Finding the biaxial strain in the (001) plane at which Ba2TiSnO6 (P4/mmm) reached a chosen volume per atom

This search looked for the biaxial strain in the (001) plane that gave Ba2TiSnO6 (P4/mmm) a volume per atom of 13.54 Å³, within 0.02 Å³. The volume per atom was calculated with rigid-ion Morse, using LAMMPS. For this question, the available settings were 0, +0.8, +1.6 and +2.4 %, and each run used one of these values.

At +2.4 %, the first calculation gave 13.78 Å³. At this point the value was too high. From physics, stretching a crystal usually gives it more volume. Following this, +1.6 % was run next and gave 13.66 Å³. A linear estimate based on the last two runs gave about +0.80 %. The run at the nearest available setting, +0.8 %, gave 13.53 Å³. This was within the tolerance of the target, so the search ended.